### Finding a crystal with a chosen shortest interatomic distance among crystals of the 2H-MoS2 type

The target is a shortest interatomic distance of 2.536 Å, within 0.020 Å, among 10 crystals of the 2H-MoS2 type. Calculations with PBE+D3(BJ) in the unnamed plane-wave code were done for one candidate at a time.

The following table lists the known mean atomic mass of each candidate.

| candidate | mean atomic mass (u) |
|---|---|
| SnS2 | 61 |
| MoTe2 | 117 |
| MoSe2 | 85 |
| GeS2 | 46 |
| SnSe2 | 92 |
| WSe2 | 114 |
| WS2 | 83 |
| MoS2 | 53 |
| PtSe2 | 118 |
| PbI2 | 154 |

Among crystals of the 2H-MoS2 type, previous results show that the shortest interatomic distance is mostly larger where the mean atomic mass is higher, so the choice was guided by the mean atomic mass.

First, WS2 was calculated, and the result is 2.407 Å. As this is too low, a crystal with a higher mean atomic mass was needed, and SnSe2, at 92 u, gives 2.814 Å. The last two results give a linear estimate of about 86 u for the mean atomic mass. Among those left, MoSe2 comes nearest at 85 u, and its result is 2.526 Å. This lies close enough to the target of 2.536 Å, so the search ended with this crystal after three runs.